Which of 11 crystals that contain scandium has a band gap of 0.598 eV, within 0.100 eV, is examined here with PBE in FLEUR, the band gap being calculated for one candidate at a time. The geometries used here had been obtained beforehand by relaxation with PBEsol.

The following table gives the mean atomic mass of every candidate, which is known in advance.

| candidate | structure | mean atomic mass (u) |
|---|---|---|
| Sc3GaC | Pm-3m | 43.3 |
| Sc3Pb | I4/mmm | 85.5 |
| Y2Sc2GaN5 | R3m | 40.7 |
| ScGaO3 | P6_3/mmc | 32.5 |
| ScNbMnCo | P4mm | 62.9 |
| ScCu | CsCl type | 54.3 |
| Sc3CdC | Pm-3m | 51.9 |
| Sc3BiO6 | R3 | 44.0 |
| YSc2InN4 | I-4m2 | 43.7 |
| Y3Sc2GaN6 | Cm | 42.5 |
| ScVHg | I4mm | 98.8 |

Among crystals that contain scandium, a higher mean atomic mass has been found in earlier results to go mostly with a smaller band gap, and the selection was guided accordingly. The search is begun with ScNbMnCo, giving 0.000 eV. The value is too low, and Sc3CdC, having a lower mean atomic mass of 51.9 u, is therefore examined. It gives 0.000 eV. This result is too low, so a crystal with a lower mean atomic mass is taken next: Y2Sc2GaN5, with a mean atomic mass of 40.7 u. It gives 0.389 eV. The last two results, joined by a straight line, indicate a mean atomic mass of approximately 34.7 u. The candidate closest to this, ScGaO3 (32.5 u), gives 2.939 eV. After four runs, the search was concluded without a match. A mean atomic mass between 32.5 u and 40.7 u is indicated for the sought crystal by the guiding rule and the data collected, but no untried candidate lies within that range. The nearest result was that of Y2Sc2GaN5, 0.389 eV.